For Al2GaSb2As (Imm2) we search for the pressure that gives a mean nearest-neighbour distance of 2.457 Å within 0.004 Å. Each run is a PBEsol calculation in Quantum ESPRESSO. The setup allows runs at 0, 1.5, 3, 4.5 and 6 GPa and at nothing in between.

Our first setting is 0 GPa. It gives 2.531 Å. The current result is too high. It helps to recall that pressure usually brings the atoms closer together. Following that, we moved to 3 GPa, with a result of 2.491 Å. Fitting a straight line to the last two runs gives an estimate of about 5.6 GPa. We take 6 GPa, as close as we can get, and obtain 2.459 Å. This is within the tolerance, and the search is complete after three runs.